The target is a mean nearest-neighbour distance of 2.381 Å for Al2CuAuSe4 (I-4), within 0.002 Å, and the variable to adjust is the pressure. Each run was a calculation with PBEsol in VASP. Because the available runs cover just 0, 1, 2 and 4 GPa, the question can only be answered to the resolution of these settings.

I started at 0 GPa, which gives 2.425 Å.

It is known that pressure usually brings the atoms closer together. As the result up to this point was too high, this pointed towards 2 GPa, which gave 2.402 Å.

A straight line through the last two runs reaches the target at about 3.8 GPa. The nearest available setting is 4 GPa, which gives 2.382 Å.

As this falls within the tolerance, no further runs were needed.